At which biaxial strain in the (0001) plane does ScAl2N3 (P3m1) have a volume per atom of 11.880 Å³, to within 0.030 Å³? We address this with PBEsol calculations in VASP. Only the settings -1, 0, +1 and +2 % were available for the runs.

A first calculation at 0 % returns 11.703 Å³. The result so far is too low. It is known that stretching a crystal usually gives it more volume. The next run therefore uses +2 %. It gives 12.054 Å³. A straight line through the last two runs reaches the target at about +1.0 %. The nearest available setting is +1 %. It gives 11.879 Å³. The tolerance is met, and the search stops after three runs.